### A wanted change in volume per atom for H4C9N2O (C2/m) by adjusting the pressure

Calculations with HSE06+D3 in VASP 6.6.1 are used to find the pressure at which the change in volume per atom of H4C9N2O (C2/m) equals −3.040 % within 0.300 %. Runs are restricted to 0.5, 1, 1.5 and 2 GPa, and the search is confined to these settings.

A first run at 1.5 GPa yields −7.411 %. Too low, but the direction is not yet clear from a single run. A second run at 2 GPa gives −9.129 %. By a straight line through the last two runs, the target lies at about 0.23 GPa. Taking the nearest setting, 0.5 GPa, the result is −3.045 %. That meets the target: at 0.5 GPa, the result is −3.045 %, after three runs.